## Finding the pressure that gives NaBH4O4 (P2_1/c) a chosen lattice parameter c

For NaBH4O4 (P2_1/c), the lattice parameter c should reach 5.825 Å, give or take 0.004 Å. The setting varied is the pressure, and each run uses PBE+D3(BJ) in VASP. Runs are available only at the following settings: 0, 0.5, 1 and 2 GPa.

Starting at 0 GPa, the calculation gives 5.903 Å. The value so far is too high. Since pressure usually shortens the lattice parameters, the next setting to try is 0.5 GPa, and it gives 5.881 Å. Drawing a straight line through the last two results puts the target near 1.77 GPa. The closest setting on offer is 2 GPa, and it gives 5.826 Å. That is within the tolerance, so the search ends here.